# A search over the pressure for a desired minimum optical phonon frequency in SbAsTe2S (R3m)

For SbAsTe2S (R3m), the pressure is to be found at which the minimum optical phonon frequency equals 58.15 cm⁻¹ within 0.50 cm⁻¹. To this end, a series of calculations is performed in VASP with PBE+D3(BJ). Runs were possible at 0, 1, 2, 3 and 4 GPa only, and the discussion below is confined to these settings.

The search begins at 0 GPa, where the result is 48.13 cm⁻¹. With the initial run placed at the end of the range and its result lying below the target, every remaining candidate setting lies on a single side. Of these, 1 GPa is taken next, and it gives 50.81 cm⁻¹. A straight line through the last two results reaches the target at about 3.7 GPa. The nearest available setting is 4 GPa, which gives 57.87 cm⁻¹. With this result, the target of 58.15 cm⁻¹ is met within the tolerance, and the search concludes after three runs.